Band gap among crystals of space group R3m

Using rev-vdW-DF2 in CP2K 2026.2, the band gap of 10 crystals of space group R3m is calculated one candidate at a time until one lies within 0.04 eV of 0.78 eV. The crystal structures were relaxed beforehand with PBE+D3(BJ). Each candidate's mean atomic mass is known beforehand and is given here.

```
candidate	mean atomic mass (u)
In2PBr	85.13
In2PCl	74.02
TaSeS	97.33
WSeS	98.29
Ga2SeS	62.62
BiSb3Te3Se3	119.40
TaS2	81.69
ScSb3Te3Se3	102.99
In2PI	96.88
InSbTe3	123.88
```

Since earlier results for crystals of space group R3m mostly pair a higher mean atomic mass with a smaller band gap, the candidates are chosen accordingly. We start with In2PCl, which gives 1.15 eV. Being above the target, this calls for a higher mean atomic mass. In2PBr, at 85.13 u, gives 1.10 eV. The result exceeds the target. The next candidate therefore has a higher mean atomic mass: WSeS (98.29 u), which gives 0.80 eV. This crystal meets the target of 0.78 eV within the tolerance, and the search stops.